Which pressure gives Sr2NbBiO6 (I4/m) a lattice parameter c of 8.5882 Å, within 0.0050 Å? Calculations with MACE-MPA-0, carried out in MACE, settle this. No settings other than 0, 2.5, 5 and 7.5 GPa can be run.

A first run at 0 GPa gives 8.6836 Å. The value so far is too high. It is known that pressure usually shortens the lattice parameters. The next run therefore uses 2.5 GPa, which gives 8.6485 Å. A linear estimate from the last two results points to about 6.8 GPa. The closest setting that can be used is 7.5 GPa. It yields 8.5853 Å. This result is within the tolerance. No further run is needed.